Finding the strain along [11-20] under uniaxial stress that gives Bi2Te2Se (R-3m) a chosen density

For Bi2Te2Se (R-3m), the density should reach 7.56 g/cm³, within 0.01 g/cm³. The task is to find the strain along [11-20] under uniaxial stress at which this happens. Each run is an HSE06+D3 calculation in VASP. Results can be computed for 0, +1.5, +3 and +4.5 %, but not for any other setting.

A first run is made at 0 %. It gives 7.67 g/cm³. So far the result is too high. Since stretching a crystal usually lowers its density, the next setting should be +3 %. The run with +3 % gives 7.60 g/cm³. Following a straight line through the last two points, the target lies near +4.7 %. The next run is therefore at +4.5 %. It gives 7.56 g/cm³. This is within the tolerance. The search is complete.

The following table gives each run in the order of calculation.

| strain (%) | density (g/cm³) |
|---|---|
| 0 | 7.67 |
| 3 | 7.60 |
| 4.5 | 7.56 |